The aim is to identify which of 11 lead-doped crystals has a substitution energy of 2.429 eV, within 0.200 eV. The substitution energy is calculated for one candidate at a time with PBE in the unnamed code.

The following values of change in volume per atom were taken from earlier calculations on the candidates.

```
candidate  crystal structure                      defect  change in volume (%)
Ti2SeS                  Imm2  Pb-doped, cell of 32 atoms                  4.52
SrHfO3                I4/mcm  Pb-doped, cell of 40 atoms                  0.24
TiNb3N4                 Imm2  Pb-doped, cell of 32 atoms                  3.39
Ti5SnN6                 C2/m  Pb-doped, cell of 24 atoms                 14.22
Ti2TaVSi4               Pmm2  Pb-doped, cell of 32 atoms                  3.89
AlGa3O6                   Cm  Pb-doped, cell of 30 atoms                  5.09
Ta6In5              P6_3/mmc  Pb-doped, cell of 44 atoms                  0.18
Cu3HgC                  R-3m  Pb-doped, cell of 35 atoms                  1.36
PtIrMo6                 Pm-3  Pb-doped, cell of 32 atoms                  1.32
GaInSbAs                Pmm2  Pb-doped, cell of 32 atoms                  2.54
GaCuSiO4                  Cc  Pb-doped, cell of 42 atoms                  3.77
```

For lead-doped crystals, earlier results indicate that the substitution energy is mostly higher where the change in volume per atom is larger. The candidates are chosen on this basis.

The search begins with Pb-doped Ti2SeS, giving 4.654 eV. Since the value was above the target, Pb-doped PtIrMo6 was tried next, with a smaller change in volume per atom of 1.32 %. The result was 2.368 eV. This is within the tolerance of the target, so this crystal is the one sought, and the search was ended after two runs.